Task: find the biaxial strain in the (11-20) plane at which Zn2SeS (P3m1) has a minimum direct gap of 1.135 eV (tolerance 0.020 eV). Method: PBEsol, in PySCF. The geometries used here come from a relaxation with r2SCAN. Restriction: the setting is limited to 0, +1, +2 and +3 %.

Starting at +2 %: 0.995 eV.

Since the value is too low and one run cannot show the direction, the next run is at +1 %. It gives 1.124 eV.

The target is 1.135 eV, and this result is within the tolerance. Total: two runs.